# Which strain along [110] under uniaxial stress gives BaHg2As2 (I4/mmm) the wanted volume per atom

The volume per atom of BaHg2As2 (I4/mmm) should come to 25.64 Å³, within 0.02 Å³. The question is which strain along [110] under uniaxial stress achieves this, and PET-OMAD-S calculations in UPET 0.3.1 settle it. Runs were possible at a fixed set of values, namely -2.4, -1.2, 0, +1.2 and +2.4 %.

The first run, at +2.4 %, gives 25.87 Å³.

A known effect guides the next step: stretching a crystal usually gives it more volume. The value so far is too high. So the search moves to 0 %. That run gives 25.64 Å³.

That counts as a match for 25.64 Å³. The search stops after two runs.